Among 10 crystals of space group P3m1, we look for one with a band gap of 2.449 eV within 0.090 eV. TPSS calculations in Quantum ESPRESSO 7.5 handle one candidate after the other. The calculations start from structures already relaxed with PBE.

The table below lists the mean atomic mass of each candidate, which is already known.

\begin{tabular}{lr}
\hline
candidate & mean atomic mass (u) \\
\hline
MgSiN2 & 20 \\
LaAlO3 & 43 \\
TiTaNbC3 & 60 \\
CdZnS2 & 60 \\
TiSiC2 & 25 \\
HfTaNb4N6 & 68 \\
TaNbP2 & 84 \\
BaSr2Ti3O9 & 40 \\
TaNbN2 & 75 \\
Si7C & 26 \\
\hline
\end{tabular}

The search draws on a trend from earlier results: crystals of space group P3m1 with a higher mean atomic mass mostly have a smaller band gap.

We start with CdZnS2, whose band gap comes out as 1.519 eV.

The result falls short of the target. We pick BaSr2Ti3O9, with a lower mean atomic mass of 40 u, and obtain 2.433 eV.

That matches the target of 2.449 eV within the tolerance, and the search ends after two runs.